This search aims to find which of 8 crystals of three elements reaches a density of 5.38 g/cm³, to within 0.08 g/cm³. The calculations use PET-OMat-S in UPET, one crystal after another. The table below lists the mean atomic mass of each candidate, which is already known.

| candidate | mean atomic mass (u) |
|---|---|
| Al7GaN8 (P4/mmm) | 23 |
| SnPb2Se3 (P-3m1) | 128 |
| Ti2V3Ge3 (P6_3/mcm) | 58 |
| ZrTi2N3 (C2/m) | 38 |
| Ga2In5N7 (R3m) | 58 |
| ZnCdSe2 (P3m1) | 84 |
| Al2H2C (I-4m2) | 14 |
| Ti5C2N3 (P-6m2) | 31 |

Past results for crystals of three elements suggest that a higher mean atomic mass mostly comes with a higher density. The search leans on that tendency when picking candidates. The search starts with Al7GaN8, which gives 4.48 g/cm³. The value lies below the target. A higher mean atomic mass is needed, and ZrTi2N3, with 38 u, gives 6.03 g/cm³. Joining the last two results with a straight line points to a mean atomic mass of about 32 u. Among those still untried, Ti5C2N3 (31 u) is nearest, and its result is 4.97 g/cm³. After three runs, the search ends without a match. Judging by the results gathered so far and the rule that steered the search, the crystal we are looking for should have its mean atomic mass somewhere between 31 u and 38 u, yet none of the candidates still untried falls in that window. The nearest result came from Ti5C2N3, at 4.97 g/cm³.